This entry searches 15 crystals of three elements for one with a mean nearest-neighbour distance of 1.7119 Å, within 0.0300 Å. Candidates are calculated one by one with SevenNet-0 in SevenNet.

The table lists the mean atomic mass of all candidates, known beforehand.

<table>
<tr><th>candidate</th><th>structure</th><th>mean atomic mass (u)</th></tr>
<tr><td>MgCdTe2</td><td>P-4m2</td><td>98</td></tr>
<tr><td>LaVO3</td><td>Pnma</td><td>48</td></tr>
<tr><td>SiSnC2</td><td>R3m</td><td>43</td></tr>
<tr><td>MgCdO2</td><td>P3m1</td><td>42</td></tr>
<tr><td>SrRuO3</td><td>P4/mbm</td><td>47</td></tr>
<tr><td>Zr10Al3Sn3</td><td>P-62m</td><td>84</td></tr>
<tr><td>Si2GeSn</td><td>R3m</td><td>62</td></tr>
<tr><td>Na4IrO4</td><td>I4/m</td><td>39</td></tr>
<tr><td>Sn2Sb2Se5</td><td>Cm</td><td>97</td></tr>
<tr><td>ZrHfO4</td><td>P2_1/m</td><td>56</td></tr>
<tr><td>MgZn3O4</td><td>Cc</td><td>36</td></tr>
<tr><td>TaCo2N3</td><td>C2/m</td><td>57</td></tr>
<tr><td>Al2SiO5</td><td>Pnma</td><td>20</td></tr>
<tr><td>Fe3Co2Pt</td><td>P4/mmm</td><td>80</td></tr>
<tr><td>ZnAl2Se4</td><td>I-4</td><td>62</td></tr>
</table>

In earlier data on crystals of three elements, candidates whose mean atomic mass is higher mostly also have a mean nearest-neighbour distance that is larger. The next pick relies on this.

First candidate: ZnAl2Se4, with 2.4342 Å. This is too high. The next candidate is MgZn3O4, whose mean atomic mass is lower, at 36 u. It gives 1.9946 Å. Too high. Next is a crystal with a lower mean atomic mass, Al2SiO5 at 20 u. Result: 1.6913 Å. This is the crystal searched for. The search ends.